Among 11 crystals that contain gallium, one with a band gap of 0.77 eV, within 0.10 eV, is sought. Calculations use LAK in VASP 6.6.1, one candidate per run. Candidate formation energies from earlier calculations are tabulated below.

| candidate | formation energy (eV/atom) |
|---|---|
| ScAl2Ga3N6 (P31m) | -1.17 |
| Cs2Ga2SO3 (R-3m) | -1.82 |
| VGa (P4/mmm) | -0.26 |
| Ga3AlN4 (Cm) | -0.92 |
| Ga3Ir4Si (Im-3m) | -0.37 |
| YScGaN3 (P3m1) | -1.29 |
| Ga3SbAsP (P3m1) | -0.38 |
| Al3GaAs2P2 (Pm) | -0.63 |
| AlGaO3 (R3c) | -2.75 |
| AlGa (CsCl type) | 0.21 |
| ScGaIn4N6 (P3) | -0.53 |

Guide for crystals that contain gallium: a higher formation energy mostly means a smaller band gap, according to earlier results.

1. Candidate 1: VGa. Result: 0.00 eV.
2. The result is below the target, so the next candidate has a lower formation energy: Al3GaAs2P2, at -0.63 eV/atom. It gives 2.19 eV.
3. Joining the last two results by a straight line gives a formation energy of roughly -0.39 eV/atom for the target. The closest candidate left is Ga3SbAsP, with -0.38 eV/atom. It gives 0.00 eV.
4. A straight line through the last two results places the target at a formation energy of about -0.47 eV/atom. Of the remaining candidates, ScGaIn4N6 is nearest, at -0.53 eV/atom, and gives 1.36 eV.

Search closed without a match. The results so far and the search rule place the wanted crystal at a formation energy between -0.53 eV/atom and -0.38 eV/atom. None of the untried candidates falls in that interval. Closest result: ScGaIn4N6, at 1.36 eV.